We search 10 crystals of space group Fmm2 for one with a mean nearest-neighbour distance of 2.393 Å, within 0.030 Å, and calculate each candidate in turn with optB88-vdW in CP2K 2026.2. We start from the mean atomic mass, already known for all candidates:

| candidate | mean atomic mass (u) |
|---|---|
| Cd3BrCl3F2 | 62 |
| Cs2PtH3F3 | 58 |
| Cd3Br3ClF2 | 72 |
| Si3Sn | 51 |
| BN | 12 |
| Cs2PtI3F3 | 100 |
| Cs2PtCl3F3 | 69 |
| BP | 21 |
| Cs2PtBr3F3 | 84 |
| SiGe2Sn | 73 |

Earlier results for crystals of space group Fmm2 suggest a rule of thumb. If the mean atomic mass is higher, the mean nearest-neighbour distance is mostly larger as well, and this steers the search. We start with BP, which gives 1.854 Å. The value falls short, and Cd3BrCl3F2 (mean atomic mass 62 u, which is higher) comes next, giving 2.387 Å. So this crystal is the one we look for, found after two runs.